# Which share of Al replaced by Ga gives AlH3 (Fd-3m) the wanted lattice parameter a

I looked for the share of Al replaced by Ga at which the lattice parameter a of AlH3 (Fd-3m) comes to 9.04 Å, within 0.01 Å, using PBEsol in ABINIT 10.8.3. Settings other than 0, 25, 50, 75 and 100 % cannot be run.

At 0 %, the first run gives 9.02 Å.

With the first run at the limit of the range giving a value that was too low, every remaining setting lies on one side of it. Next in line was 25 %, which gave 9.08 Å. The search ends without a setting inside the tolerance. 0 % and 25 % are neighbours, and 9.04 Å falls between their results, yet both miss it. 0 % comes closest with 9.02 Å. Interpolating linearly between the two gives about 8 % for 9.04 Å.